Among 14 crystals that contain antimony, we seek one with a density of 7.2 g/cm³ within 0.1 g/cm³. The density is calculated for one candidate at a time with rev-vdW-DF2 in VASP.

The mean atomic mass of each candidate, already known, is listed below.

```
candidate   structure  mean atomic mass (u)
GeBi2Sb2S7       P3m1                 79.88
TaSn2SbO6        Pmm2                 63.61
Sb6Te7Se2        C2/m                118.78
Bi2Sb2S3         R-3m                108.24
SbAsO4         P2_1/m                 43.45
CrSbCl           P3m1                 69.74
AlSbAsP           R3m                 63.66
TiSbO3           P4mm                 43.52
GeBi2Sb2S7      P-3m1                 79.88
CdSiSb2           R3m                 96.00
Ni2SbTe2     P6_3/mmc                 98.87
In3Sb2N          Immm                100.33
SiSbI            P3m1                 92.25
Sb4Te3Se3        P2/m                110.68
```

As earlier results for crystals that contain antimony show, candidates whose mean atomic mass is higher usually have a density that is higher as well. The search is steered by this trend.

For the first candidate, SbAsO4, the calculation yields 4.9 g/cm³. This result is too low, so a crystal with a higher mean atomic mass is chosen next: In3Sb2N, with a mean atomic mass of 100.33 u. It gives 7.1 g/cm³. This crystal is therefore the one sought, and the search ends after two runs.